# Pressure required for a given lattice parameter c of CaMgF4 (Cmc2_1)

The question is which pressure gives CaMgF4 (Cmc2_1) a lattice parameter c of 5.36 Å, allowing 0.01 Å. It is settled by PBE calculations in VASP 6.6.1. Of all possible settings, only 0, 4, 8 and 16 GPa are covered by calculations.

At 0 GPa, the starting point, the result is 5.44 Å.

Given that pressure usually shortens the lattice parameters, and that the present result is too high, the search continues with 4 GPa. The value there is 5.36 Å.

Here the result is close enough to 5.36 Å to fall within the tolerance, which ends the search.